Finding a crystal of a chosen transverse speed of sound among crystals of space group Amm2 that contain phosphorus

Among 11 crystals of space group Amm2 that contain phosphorus, one with a transverse speed of sound of 2.19 km/s, within 0.10 km/s, is to be found. Candidates are calculated one at a time with GFN1-xTB in tblite 0.8.0.

Earlier calculations give the following values of volume per atom for the candidates.

```
candidate,volume per atom (Å³)
B4SbP3,13.10
B8SbAsP6,12.61
B4AsP3,12.25
Al4SbP3,22.07
Al2Ga2SbP3,22.88
In4AsP3,26.91
B4BiP3,13.81
Al2Ga2AsP3,22.03
Ga4SbP3,23.93
Al4AsP3,21.45
In3TlAs3P,28.30
```

The choice was guided by earlier results for crystals of space group Amm2 that contain phosphorus: where the volume per atom is larger, the transverse speed of sound is mostly lower.

The first candidate is Ga4SbP3, with a transverse speed of sound of 2.78 km/s. Since the last value exceeds the target, a candidate with a larger volume per atom is chosen. In4AsP3 (26.91 Å³) gives 2.14 km/s. This crystal matches the target, so the search is stopped. Total: two runs.